At which strain along [001] under uniaxial stress does the Fermi velocity of PtMo (Pmma) come to 3.832 ×10⁵ m/s, within 0.006 ×10⁵ m/s? We find out with OFR2 in VASP 6.6.1. The runs exist for -1, -0.5, 0, +0.5 and +1 %, and for no other settings.

The search starts at 0 %, with a result of 3.793 ×10⁵ m/s.

Too low. To find the direction we need a second point. At -0.5 % the result is 3.763 ×10⁵ m/s.

The last two runs give a linear estimate of about +0.65 %. We choose +0.5 %, the closest setting, and find 3.822 ×10⁵ m/s.

The value moves toward the target but stops short. We push on to +1 %. This gives 3.850 ×10⁵ m/s.

We find no suitable setting. The target of 3.832 ×10⁵ m/s falls between the results for the neighbouring settings +0.5 % and +1 %. Both lie outside the tolerance. Of the two, +0.5 % comes closest with 3.822 ×10⁵ m/s. Interpolating in a straight line, we estimate the target at about +0.68 %.